For SiGe (P-3m1), the strain along [0001] under uniaxial stress is varied until the volume per atom is 21.43 Å³ within 0.02 Å³. All runs use Tersoff in LAMMPS. Runs are possible only at the following settings: 0, +1.2, +2.4 and +3.6 %.

A first run at 0 % yields 21.27 Å³.

So far the result is too low, and because stretching a crystal usually gives it more volume, the search moves to +2.4 %: 21.59 Å³.

A linear estimate through the last two results gives about +1.2 %. Nearest available is +1.2 %: 21.43 Å³.

This meets the target within the tolerance. The search ends after three runs.